### Pressure required for a given mean nearest-neighbour distance of BaTi2SnS6 (P4/mmm)

Question: at which pressure does the mean nearest-neighbour distance of BaTi2SnS6 (P4/mmm) reach 2.574 Å, within 0.001 Å? Calculations with PET-OMat-S in UPET are used to answer it. The available settings are restricted to 0, 0.5, 1 and 2 GPa.

At 0 GPa, the first calculation yields 2.579 Å.

With the result too high, the search turns to the side indicated by physics: pressure usually brings the atoms closer together. Accordingly, 0.5 GPa is run next and returns 2.574 Å. The result matches 2.574 Å within the tolerance. The search ends here.